### Finding, among crystals of space group I-42m, a crystal that meets a required maximum zone-centre phonon frequency without LO shift

The question here is which of 11 crystals of space group I-42m has a maximum zone-centre phonon frequency without LO shift of 816.75 cm⁻¹, within 20.00 cm⁻¹. The maximum zone-centre phonon frequency without LO shift is calculated with LDA in VASP 6.6.1, for one candidate at a time.

For each of the candidates, the volume per atom has been determined in previous calculations. The values are as follows.

| candidate | volume per atom (Å³) |
|---|---|
| CaTi2PbO6 | 11.285 |
| SrLi2GeS4 | 19.699 |
| BaCaTi2O6 | 11.643 |
| Ag2HgSiTe4 | 29.780 |
| Mg2GaAgTe4 | 30.682 |
| MgCd2HgSe4 | 27.020 |
| NaAg2SbS4 | 23.710 |
| AlCd2AuSe4 | 25.259 |
| GaIn3Se4 | 24.586 |
| GaIn3S4 | 22.341 |
| SrCaTi2O6 | 11.129 |

Earlier results for crystals of space group I-42m show that those with a larger volume per atom mostly have a lower maximum zone-centre phonon frequency without LO shift. This guides the choice among the candidates.

Taking SrLi2GeS4 as the first candidate, we obtain a maximum zone-centre phonon frequency without LO shift of 402.45 cm⁻¹. This is too low, so a crystal with a smaller volume per atom comes next: CaTi2PbO6, whose volume per atom is 11.285 Å³. It gives 817.40 cm⁻¹. The value lies within the tolerance, so this is the crystal the search was meant to find.